### Finding the share of Cd replaced by Zn that gives Cd2BrCl3 (P3m1) a chosen mean nearest-neighbour distance

The question is which share of Cd replaced by Zn brings the mean nearest-neighbour distance of Cd2BrCl3 (P3m1) to 2.539 Å, within 0.009 Å. Calculations with PET-MAD-S 1.6+D3(BJ) in UPET 0.3.1 answer it. Runs are possible only at 0, 25, 50, 75 and 100 %.

First setting: 25 %. Result: 2.624 Å. The value is too high, and one run gives no direction. So the next run is at 50 %. It gives 2.580 Å. The linear estimate from the last two runs is about 73 %. The closest setting on offer is 75 %. The result is 2.534 Å. This matches the target within the tolerance. The search ends here.